Among 9 crystals that contain barium, we seek a maximum zone-centre phonon frequency without LO shift of 438.15 cm⁻¹, allowing a deviation of 20.00 cm⁻¹. Calculations with PBEsol in VASP 6.6.1 proceed one candidate at a time. The table below lists the volume per atom for every candidate, taken from earlier calculations.

```
candidate          volume per atom (Å³)
BaHfN2 (R3m)                       19.4
Ba2TaBiS6 (Fm-3m)                  26.0
BaSrF4 (R-3m)                      17.6
Ba2ScTaO6 (Pmm2)                   13.8
Ba2ScTaO6 (Fm-3m)                  13.9
BaCd2AsP (P4mm)                    29.1
BaCa2Sb2 (P-3m1)                   37.6
BaTi2PbO6 (Pmm2)                   12.7
KBa2BrO6 (Fm-3m)                   14.8
```

The choice of the next candidate follows a trend seen in earlier results for crystals that contain barium: a larger volume per atom mostly comes with a lower maximum zone-centre phonon frequency without LO shift. For BaHfN2, our first candidate, the calculation yields 788.20 cm⁻¹. This result is too high, so we turn to a crystal with a larger volume per atom: BaCd2AsP, whose volume per atom is 29.1 Å³. It gives 280.36 cm⁻¹. The last two results, joined by a straight line, point to a volume per atom of about 26.1 Å³. Of the candidates left, Ba2TaBiS6 (26.0 Å³) comes closest, and its calculation returns 446.03 cm⁻¹. The crystal therefore satisfies the condition, and the search stops here.